# Density of HfTi2CrN4 (P2/m) as a function of biaxial strain in the (001) plane

This search determines the biaxial strain in the (001) plane that gives HfTi2CrN4 (P2/m) a density of 7.87 g/cm³ within 0.01 g/cm³. Each run is a PET-OMat-S calculation in UPET. The available settings are limited to -0.8, 0, +0.8 and +1.6 %.

At 0 %, the first calculation gives 7.94 g/cm³.

So far the result is too high. It is known that stretching a crystal usually lowers its density. This points to +0.8 % as the next setting, and it gives 7.87 g/cm³.

This run is within the tolerance. No further settings are tried.